Which biaxial strain in its plane gives NbReWS6 (single layer) an electron affinity of 4.93 eV? A deviation of up to 0.02 eV is accepted. The electron affinity is calculated with PBE in VASP. The available settings are 0, +1.2, +2.4 and +3.6 %. No others can be computed.

We start at +2.4 % and get 4.76 eV. The value is too low. One run cannot tell the direction. We try +1.2 % next and get 4.59 eV. The linear estimate from the last two runs is about +3.6 %. We take +3.6 %, the nearest available, and obtain 4.92 eV. That is within the tolerance, so no further run is needed. Total: three runs.